Among 9 crystals that contain oxygen, one is sought whose elastic constant C12 is 101.71 GPa, within 3.00 GPa. Each candidate is calculated in turn, using rVV10 in the unnamed plane-wave code. The table below lists the formation energy of each candidate. These values come from earlier calculations.

```json
[
  {"candidate": "MgSnO2", "structure": "P4mm", "formation energy (eV/atom)": -1.9083},
  {"candidate": "SeCO", "structure": "R3m", "formation energy (eV/atom)": -0.3938},
  {"candidate": "PtSeO", "structure": "P3m1", "formation energy (eV/atom)": -0.3778},
  {"candidate": "TeCO", "structure": "R3m", "formation energy (eV/atom)": -0.1852},
  {"candidate": "NiPtO4", "structure": "P-3m1", "formation energy (eV/atom)": -0.6539},
  {"candidate": "TiSnPb2O6", "structure": "P4mm", "formation energy (eV/atom)": -2.0166},
  {"candidate": "SnO", "structure": "P4/nmm", "formation energy (eV/atom)": -1.4408},
  {"candidate": "PbO", "structure": "P4/nmm", "formation energy (eV/atom)": -1.2390},
  {"candidate": "Pt4Se3SO4", "structure": "P3m1", "formation energy (eV/atom)": -0.4086}
]
```

Among crystals that contain oxygen, the formation energy and the elastic constant C12 mostly move in opposite directions. So a higher formation energy points to a lower elastic constant C12. This guides the next choice.

The search starts with TeCO. It gives 5.00 GPa.

This is too low. So the next candidate should have a lower formation energy. It is MgSnO2, with a formation energy of −1.9083 eV/atom. It gives 75.22 GPa.

This lies below the target. A crystal with a lower formation energy is tried next: TiSnPb2O6, at −2.0166 eV/atom. The result is 101.21 GPa.

This crystal is the one sought. The search took three runs.